Search over pressure for a specified lattice parameter a of GaBN2 (P-6m2)

This memo sets out a search for the pressure giving GaBN2 (P-6m2) a lattice parameter a of 2.924 Å within 0.001 Å, using r2SCAN+D3(BJ) calculations in VASP. Runs are limited to 0, 1, 2, 3 and 4 GPa, and no intermediate settings are available.

Starting at 2 GPa, the value obtained is 2.917 Å. The value so far is too low. Since pressure usually shortens the lattice parameters, the next setting is 1 GPa, on the side this indicates. It gives 2.920 Å.

A straight line through the last two runs suggests -0.3 GPa. The nearest setting that can be used is 0 GPa, giving 2.924 Å. That lies within tolerance, and no further runs are needed.